Screening crystals that contain boron for a target minimum direct gap

The question is which of 14 crystals that contain boron has a minimum direct gap of 2.728 eV, within 0.090 eV. The minimum direct gap is calculated with r2SCAN+rVV10 in VASP 6.6.1, one candidate at a time. The crystal structures were relaxed beforehand with rev-vdW-DF2, not with the method used for these values. The mean atomic mass is already known for every candidate, as listed below.

| candidate | structure | mean atomic mass (u) |
|---|---|---|
| Al3B5N8 | Pm | 15.44 |
| AlInBN3 | P3m1 | 32.44 |
| AlB5N6 | Pm | 13.76 |
| GaB3P2N2 | R3m | 24.01 |
| AlB5P2N4 | Cm | 16.58 |
| GaB3As2N2 | Pmm2 | 35.00 |
| AlB3P2N2 | Pmm2 | 18.67 |
| BN | wurtzite | 12.41 |
| GaB5P3N3 | P-6m2 | 21.56 |
| InB2N3 | P6_3/mcm | 29.74 |
| ScAlBN3 | Cmcm | 20.79 |
| AlB2N3 | Fmm2 | 15.10 |
| BSbN2 | P-3m1 | 40.15 |
| AlB5As6 | Pm | 44.21 |

For crystals that contain boron, previous results suggest that the mean atomic mass and the minimum direct gap tend to move in opposite directions. So a candidate with a higher mean atomic mass is likely to have a smaller minimum direct gap. The first candidate is BN, and its minimum direct gap comes out at 8.901 eV. To bring the value down, the next candidate needs a higher mean atomic mass. That is AlB5As6, with 44.21 u, which gives 0.901 eV. A linear estimate from the last two results suggests a mean atomic mass of about 36.95 u. Among those left, GaB3As2N2 is closest with 35.00 u. Its result is 1.191 eV. Too low. A lower mean atomic mass should help, so InB2N3 is next, with a mean atomic mass of 29.74 u, and it gives 2.647 eV. So this crystal is the one, found after four runs.